## Finding the biaxial strain in the (001) plane that gives YScAl2N4 (P2/m) a chosen minimum direct gap

We asked at which biaxial strain in the (001) plane the minimum direct gap of YScAl2N4 (P2/m) reaches 0.388 eV, to within 0.007 eV, and answered this with LDA calculations in VASP. Only the settings -1.5, -1, -0.5 and 0 % are accessible in these calculations.

Starting at 0 %, we obtain 0.523 eV. Because the first run was made at an extreme setting and its value came out too high, the search can move in one direction only. With −1 %, the result is 0.437 eV. Fitting a straight line to the last two points gives an estimate of about −1.57 %. The next run is at the nearest available setting, −1.5 %, and gives 0.390 eV. With this, the target of 0.388 eV is met within the tolerance, and the search is finished after three runs.